For ZnBe3Se3S (R3m), which share of Se replaced by Te brings the volume per atom to 19.278 Å³, within 0.200 Å³? We calculate it with PBE, using the unnamed plane-wave code. The available runs are at 0, 33.3, 66.7 and 100 % only.

The first calculation is at 0 %, and it gives 18.041 Å³. The first run used a setting at the end of the range. Its result was too low. Only settings on one side remain. The next run uses 33.3 %. It gives 19.354 Å³. That is inside the tolerance. No further runs are needed.